Which of 13 crystals of four elements has a volume per atom of 11.922 Å³, within 0.600 Å³? We calculate the volume per atom for one candidate at a time, with HISS+SOC in the unnamed code. The mean atomic mass needs no new calculation. The table shows it for each candidate.

```
candidate    structure  mean atomic mass (u)
Al3Ga2InP6        P3m1                 43.42
Al2InSb2P         P3m1                 73.88
Li2Ga2Se3S          C2                 52.79
ZrHfTi2Si4          Pm                 59.72
Ga4GeSb2Te       I-42m                 90.33
GeSn2Te2Se2       C2/m                103.31
HfTi2MoSi4          Pm                 60.31
Al4GeSb2Te       I-42m                 68.96
Ba2ZnWO6         Fm-3m                 61.99
Ca2ZnWO6          I4/m                 42.54
Li2TaNbSe6          R3                 76.16
TiTaAlC         P6_3mc                 66.95
HfTi2NiSi4          Pm                 55.66
```

For crystals of four elements, earlier results link the two properties: when the mean atomic mass is higher, the volume per atom is mostly larger. We choose candidates with this in mind.

1. The first candidate is ZrHfTi2Si4. Its volume per atom comes out as 15.729 Å³.
2. Too high. Li2Ga2Se3S has a lower mean atomic mass, 52.79 u. Its result is 22.162 Å³.
3. The result for Li2Ga2Se3S moves away from the target. This goes against the rule of thumb. So the mean atomic mass is not all that counts. The search goes on. We need a lower value, so we move to a lower mean atomic mass. Ca2ZnWO6 has 42.54 u and gives 11.608 Å³.

That matches the target of 11.922 Å³, and we stop here after three runs.